Finding the strain along [010] under uniaxial stress that gives SiGe6Pb (Amm2) a chosen volume per atom

The question here is at which strain along [010] under uniaxial stress the volume per atom of SiGe6Pb (Amm2) reaches 25.700 Å³, within 0.020 Å³. We answer it with PET-OMat-S calculations in UPET. Keep in mind that runs are possible only at -1.6, -0.8, 0, +0.8 and +1.6 %, and at no other setting.

First we try 0 %. The result is 25.656 Å³.

Here the physics tells us where to go: stretching a crystal usually gives it more volume. Our value is too low, so we step to +1.6 % and get 25.874 Å³.

The runs at 0 % and +1.6 % bracket the target. At +0.8 %, between them, we get 25.769 Å³.

We end up with 0 % and +0.8 %, two neighbouring settings whose results bracket 25.700 Å³ without either falling within the tolerance. The closer one is 0 %, at 25.656 Å³. A straight line between them crosses the target at about +0.31 %.